Which pressure puts the entropy at 298 K of AlCo (CsCl type) at 19.23 J/(K·mol of atoms), within 0.10 J/(K·mol of atoms)? Calculations with PBEsol in VASP settle it. Runs are only available at 0, 3, 6, 9 and 12 GPa.

Starting at 0 GPa: 21.12 J/(K·mol of atoms).

The value from the first run, at the edge of the available settings, is too high. That leaves one direction only, and 3 GPa gives 20.58 J/(K·mol of atoms).

Right direction, but not far enough, so next is 6 GPa: 20.09 J/(K·mol of atoms).

A straight line through the last two runs reaches the target at about 11.3 GPa. The nearest available setting is 12 GPa, which gives 19.21 J/(K·mol of atoms).

That is within the tolerance, so the search stops here.